## Minimum direct gap of SrCaSn2O6 (Fm-3m) as a function of pressure

At what pressure does the minimum direct gap of SrCaSn2O6 (Fm-3m) come to 3.62 eV, to within 0.03 eV? I looked for it with HSE06, run in VASP. I took structures that had already been relaxed with PBEsol. At the moment the only settings I can compute are 0, 2.5, 5 and 7.5 GPa.

At 0 GPa, the first result is 3.39 eV. My first run sat at the very end of the available settings. Its value came out too low. So the search can only move in one direction. I ran 2.5 GPa next. The result is 3.61 eV. That result meets the target within the tolerance. No further runs are needed.